The strain along [110] under uniaxial stress at which the density of LiPt7 (Fm-3m) reaches 18.160 g/cm³, within 0.004 g/cm³, is sought here by calculations with GFN1-xTB in tblite. The settings considered here are restricted to -0.8, 0, +0.8 and +1.6 %.

The first run, at −0.8 %, yields 18.243 g/cm³. It is known that stretching a crystal usually lowers its density. With the current value too high, the calculation was therefore repeated at +0.8 %, which yielded 18.180 g/cm³. From a straight line through the two most recent results, the target is expected at about +1.31 %. The run is made at +1.6 %, the nearest available setting, and gives 18.158 g/cm³. The target is thus reached within the tolerance, and the search was completed after three runs.